The question is which share of Te replaced by Se brings the volume per atom of Ti2Te2C (I4/mmm) to 21.173 Å³, within 0.200 Å³. Calculations with rev-vdW-DF2 in Quantum ESPRESSO 7.5 answer it. Runs are possible only at 0, 25, 50, 75 and 100 %.

The search starts at 100 %. The result is 19.353 Å³.

The first setting lay at the edge of the range. The resulting value was too low. The search could only continue in one direction. It continued with 75 %. The value there is 20.323 Å³.

Fitting a straight line to the last two points puts the target at about 53 %. The run at 50 %, the nearest option, gives 21.235 Å³.

This is close enough to 21.173 Å³. The search is complete.